At what strain along [001] under uniaxial stress does SiO2 (P4_12_12) have a uniaxial stress of 0.93 GPa, within 0.09 GPa? This is determined by calculation, using Tersoff in LAMMPS 22 Jul 2025. Runs are limited to -2, -1, +1 and +2 %, and no intermediate settings are available.

We began at +1 %, which gives 0.48 GPa. The result stands too low, and more stretching needs more tensile stress. On that basis +2 % is chosen next and gives 0.97 GPa. The result is within tolerance of the target of 0.93 GPa, and the search closes here. Interpolation between the runs suggests that 0.93 GPa exactly corresponds to about +1.92 %.